**Reaching a chosen volume per atom in Ba2TiSnO6 (P4/mmm) by adjusting biaxial strain in the (100) plane**

For Ba2TiSnO6 (P4/mmm), we search for the biaxial strain in the (100) plane that yields a volume per atom of 13.62 Å³, allowing a deviation of 0.02 Å³. Each trial is a calculation with PET-OMat-S in UPET 0.3.1. Runs can be made at -2.4, -1.6, -0.8 and 0 %, but not at values in between or beyond these.

The search opens with a run at −2.4 %, and the result is 13.49 Å³. The result up to this point is too low. It is known that stretching a crystal usually gives it more volume, so the setting has to be shifted accordingly, and with −0.8 % the calculation gives 13.77 Å³. If the last two results are joined by a straight line, the target falls at about −1.66 %. The closest setting on offer is −1.6 %, which gives 13.63 Å³. Since this is within the tolerance, no further runs are needed, and the search ends after three runs.